## A search among crystals of space group Pm that contain nitrogen for a specified density

Which of 14 crystals of space group Pm that contain nitrogen has a density of 3.9 g/cm³, within 0.3 g/cm³? The density is calculated for one candidate at a time with PET-OMAD-S in UPET.

For all candidates, the mean atomic mass is available in advance, as follows.

```
candidate	mean atomic mass (u)
ZnIn2SnN4	58.72
GeSn2N4	52.30
Ga5InAs4N2	65.93
Al6GaBN8	22.16
Ge5SnN8	42.42
Al2In3AsP2N2	56.33
Ta3Nb3C4N2	74.80
Al5GaN6	24.06
Sc2ZnSnN4	41.25
ScAlIn2N4	44.70
Ta2WCN2	97.63
Zr3Hf3C2N2	86.12
Zr3Hf5C2N6	79.64
Si5PbN8	32.83
```

For crystals of space group Pm that contain nitrogen, previous results indicate that the density is mostly higher where the mean atomic mass is higher. The choice of candidates is guided accordingly. The first candidate is Zr3Hf5C2N6, with a density of 11.3 g/cm³. Since the value exceeds the target, the next candidate has a lower mean atomic mass. This is Al5GaN6 (24.06 u), which yields 3.8 g/cm³. This candidate satisfies the target within the tolerance, which completes the search after two runs.